### Tuning the volume per atom of TiSiO4 (P-3m1) by pressure

This search aimed to find the pressure that brings the volume per atom of TiSiO4 (P-3m1) to 19.30 Å³, within 0.06 Å³. All runs used PET-OMat-S in UPET 0.3.1. The possible settings were 0, 2, 4, 6 and 8 GPa, and runs were restricted to these.

We started at 6 GPa, which gave 19.58 Å³. Because pressure lowers the volume per atom and the last result was too high, the next setting followed directly: 8 GPa. Its run gave 19.29 Å³.

The value was within the tolerance, so we stopped after two runs. Interpolating between the runs put the exact value of 19.30 Å³ at about 7.93 GPa.